### Dependence of the band gap of Bi2TeSe2 (single layer) on biaxial strain in its plane

For Bi2TeSe2 (single layer), the biaxial strain in its plane that gives a band gap of 1.04 eV within 0.01 eV is determined with PBE, using FLEUR MaX-R8.1. Calculations can be carried out at -1.5, -0.75, 0, +0.75 and +1.5 % and at no other settings.

The initial calculation is performed at 0 % and yields 1.09 eV. The value exceeds the target. Since the direction is not known from a single run, a second run is made at +1.5 %, giving 0.99 eV.

A straight line through the last two runs reaches the target at about +0.75 %. The nearest available setting, +0.75 %, gives 1.04 eV. The result is close enough to 1.04 eV, so the search is ended. In total, three runs were made.